# Finding the biaxial strain in the (001) plane that gives In2TeS (Fmmm) a chosen strain normal to the plane

At what biaxial strain in the (001) plane does the strain normal to the plane of In2TeS (Fmmm) reach -0.90 %, to within 0.09 %? We answer this with calculations using MACE-MPA-0 in MACE 0.3.16. The choice is restricted to -1, -0.5, +0.5 and +1 %, since these are the only settings at which a run can be made.

The first run, at +0.5 %, gives -0.45 %.

So far the value is too high. Physics gives a clear hint here: a crystal that is stretched in a plane usually gets thinner across it. Following that hint, we move to +1 % and obtain -0.89 %. This is within the tolerance, and the search ends here after two runs.